# Finding a crystal with a given band gap among crystals that contain titanium

PBE calculations in GPAW are run on 11 crystals that contain titanium, one at a time, until one shows a band gap of 1.823 eV within 0.080 eV.

Each candidate's mean nearest-neighbour distance is already available from earlier calculations, as shown here.

```
candidate	mean nearest-neighbour distance (Å)
CaTi2PbO6 (I-42m)	2.0931
TiNbRu2 (Heusler)	2.7086
Ti3Hg (Pm-3n)	2.6756
TiPd (Pmma)	2.7412
TiSi5N8 (R-3m)	1.8354
Zr3TiNi4Sn4 (P-43m)	2.6263
ZrTiVN3 (P-3m1)	2.1431
HfTi2N3 (P-3m1)	2.1681
SrMgTi2O6 (I4mm)	1.9442
ZrHfTi2O8 (Pmmm)	2.0193
Ti2Pt2SiGe (P-4m2)	2.5660
```

Earlier results for crystals that contain titanium show that those with a larger mean nearest-neighbour distance mostly have a smaller band gap. This guides the choice.

1. The first candidate is TiPd, with a band gap of 0.000 eV.
2. The result lies below the target. A crystal with a smaller mean nearest-neighbour distance comes next, CaTi2PbO6 (2.0931 Å), and gives 1.894 eV.

This crystal is the match, and the search concludes.